The question is at which biaxial strain in the (001) plane the strain normal to the plane of Ba2ZrS4 (I4/mmm) reaches 0.252 %, within 0.050 %. We answer it with LDA calculations in SIESTA. Any run has to use one of -1, -0.5, +0.5 and +1 %. Settings in between are not available.

The first calculation is at -1 %, and it gives 0.524 %. We are too high at the moment. We know that a crystal that is stretched in a plane usually gets thinner across it. That points to -0.5 %, which gives 0.263 %. This is close enough to 0.252 %, within the tolerance. The search ends after two runs.